Calculations with PBE in GPAW are used to find the biaxial strain in the (001) plane at which the minimum optical phonon frequency of Ba2SnO4 (I4/mmm) matches 88.0 cm⁻¹, with a tolerance of 0.5 cm⁻¹. Runs were possible at -3.6, -2.4, -1.2 and 0 % only, and the discussion below is confined to these settings.

At -3.6 %, the initial calculation yields a value of 93.8 cm⁻¹. An extreme setting was chosen for the first run, and the result exceeds the target. Consequently the search is confined to one side of the range. The next run, at -2.4 %, returns 91.0 cm⁻¹. From the last two runs, a linear estimate gives about -1.1 %. Of the available settings, -1.2 % lies closest, and it yields 87.9 cm⁻¹. This is sufficiently close to the target value of 88.0 cm⁻¹, and the search ends here.